Using Quantum ESPRESSO 7.5 with PBEsol, we calculate the maximum zone-centre phonon frequency without LO shift of 13 crystals that contain gallium, one at a time, until one reaches 713.1 cm⁻¹ within 20.0 cm⁻¹.

The table below lists the mean nearest-neighbour distance for every candidate, taken from earlier calculations.

```
candidate          mean nearest-neighbour distance (Å)
GaAlN2 (I-42d)                                  1.9072
Ga3SbAs2 (I-4m2)                                2.4988
Al2GaAsP2 (I-4m2)                               2.3832
Ga2AsP (R3m)                                    2.3796
GaIn4As4P (I-4m2)                               2.5627
GaAlP2 (P3m1)                                   2.3577
ScGaN2 (P-4m2)                                  2.0048
ScGaInN3 (P3m1)                                 2.2034
ScAl2GaN4 (P3m1)                                1.9261
Al2Ga3InN6 (P31m)                               1.9313
ScGaCu2O4 (P-3m1)                               1.8816
YGaN2 (I-42d)                                   2.0451
GaInAs2 (R3m)                                   2.5004
```

Among crystals that contain gallium, a larger mean nearest-neighbour distance has mostly gone with a lower maximum zone-centre phonon frequency without LO shift in earlier results. We use this to pick candidates.

The first candidate is ScGaN2, with a maximum zone-centre phonon frequency without LO shift of 641.6 cm⁻¹.

Since the value falls short, we try GaAlN2, whose mean nearest-neighbour distance is smaller at 1.9072 Å. It gives 712.6 cm⁻¹.

This is the crystal we were after, which completes the search.